The question is which of 9 crystals of four elements reaches a minimum direct gap of 1.247 eV, to within 0.080 eV. Each candidate is calculated in turn using HSEsol in the unnamed code. All structures used here had first been relaxed with r2SCAN.

For every candidate, the mean atomic mass is known beforehand, as shown below.

| candidate | mean atomic mass (u) |
|---|---|
| KHf2BiO6 (Fm-3m) | 70.11 |
| GaInAu2O4 (C2/m) | 80.31 |
| GaInCu2O4 (C2/m) | 46.95 |
| GaInAg2O4 (C2/m) | 58.03 |
| BaHfAl2O6 (P4/mmm) | 46.58 |
| La2Y2Al2O9 (P3m1) | 43.57 |
| LuScGa6N8 (C2/m) | 46.89 |
| Mg3Zn2CdO6 (P31m) | 34.34 |
| CsInMoS4 (F-43m) | 67.42 |

Earlier results for crystals of four elements show that those with a higher mean atomic mass mostly have a smaller minimum direct gap. This was used to guide the choice of the next candidate.

1. We start with KHf2BiO6, which gives a minimum direct gap of 2.025 eV.
2. Because this is too high, we move to a higher mean atomic mass and calculate GaInAu2O4, whose mean atomic mass is 80.31 u. This gives 1.167 eV.

This crystal is therefore the one the search was looking for.